This section looks for the share of N replaced by C at which HfWN2 (P-6m2) has a lattice parameter a of 2.9869 Å. A deviation of 0.0050 Å is allowed. The calculations use LDA in the unnamed code. The calculations can only be done at 0, 33.3, 50, 83.3 and 100 %.

The search begins at 50 %. Here the result is 2.9504 Å. This value is too low. One run does not show which way to go. So a second run is made at 83.3 %. It gives 2.9860 Å. This is within the tolerance. The search is complete.